Sifting through crystals of space group P3m1 for a given band gap

There are 16 crystals of space group P3m1 to choose from, and the target is a band gap of 3.38 eV, within 0.08 eV. Each candidate gets its own r2SCAN calculation in VASP 6.6.1. The table below lists the volume per atom of each candidate, taken from earlier calculations.

```
candidate  volume per atom (Å³)
MgZn7O8                   11.86
Mg3BiSb                   27.02
SiGe2                     21.79
Al2GaP3                   20.41
Ga4Sb3As                  27.33
Y3AlN4                    16.21
Al2InN3                   12.06
Ga4SbP3                   22.26
GeSn5                     33.23
AlGa2P3                   20.36
Sn2C                      21.93
SiGe5                     22.30
BeSnSb2                   28.36
Ga3Sb2N                   22.87
GaAlN2                    10.92
AlGa2As3                  22.80
```

Among crystals of space group P3m1, a larger volume per atom has mostly gone together with a smaller band gap in earlier results, and that pattern guides the search.

First up is GeSn5, with a result of 0.00 eV. Since the value is below the target, Al2InN3 follows, its volume per atom of 12.06 Å³ being smaller. It returns 1.60 eV. Below the target, then. Next in line is GaAlN2, chosen for its smaller volume per atom of 10.92 Å³, and it gives 3.38 eV. That matches the target of 3.38 eV, so this crystal is the one sought.